The aim is to find which of 15 crystals that contain selenium has a minimum direct gap of 1.602 eV, within 0.100 eV. The minimum direct gap is calculated with HSE03 in VASP, one candidate at a time. All crystals were first relaxed with PBEsol, and the calculations were then performed on the relaxed structures.

Each candidate's mean atomic mass, which is already available, is given in the table below.

| candidate | mean atomic mass (u) |
|---|---|
| Te2Se (C2) | 111.39 |
| Cd2HgSeS2 (P3m1) | 94.75 |
| BaBeSe2 (P3m1) | 76.07 |
| MgPbTeSe (R3m) | 109.52 |
| Rb2Se (antifluorite) | 83.30 |
| GaInSe2 (Pmn2_1) | 85.62 |
| Mg2Zn2SeS3 (P3m1) | 44.32 |
| Cd2HgTe2Se (I-4m2) | 126.60 |
| ZnCdTeSe (P3m1) | 96.09 |
| Sb2Te2Se (C2/m) | 115.54 |
| Na3SbSe4 (I-43m) | 63.33 |
| Zn3BeSeS3 (P3m1) | 47.54 |
| Mg2TeSe (R3m) | 63.80 |
| TaAg3Te2Se2 (Cmm2) | 114.71 |
| Zn2Be2SeS3 (P3m1) | 40.49 |

In earlier results for crystals that contain selenium, candidates with a higher mean atomic mass have mostly had a smaller minimum direct gap. This is used here to narrow the choice.

1. The first calculation, for MgPbTeSe, yields a minimum direct gap of 1.304 eV.
2. The result lies below the target, so the next choice is ZnCdTeSe, with a lower mean atomic mass of 96.09 u. This gives 0.652 eV.
3. The result for ZnCdTeSe went in the opposite direction to what the rule of thumb suggests, so the mean atomic mass is not the whole story. We go on with the search. Since the last result is too low, BaBeSe2 is chosen next for its lower mean atomic mass of 76.07 u. The calculation gives 2.206 eV.
4. A straight line through the last two results puts the target at a mean atomic mass of about 83.85 u. Of the crystals left, Rb2Se comes nearest (83.30 u), and it gives 2.924 eV.
5. The calculation for Rb2Se did not follow the rule of thumb, as its result lies further from the target. The mean atomic mass is thus only a rough guide, and the search proceeds. To bring the value down toward the target, we move to a higher mean atomic mass with Cd2HgSeS2, whose mean atomic mass is 94.75 u. Its result is 0.775 eV.
6. A straight line through the last two results puts the target at a mean atomic mass of about 90.34 u. Of the candidates left, GaInSe2 (85.62 u) comes nearest, and it gave 1.680 eV.

That value is close enough to the target of 1.602 eV, so this crystal is the one sought.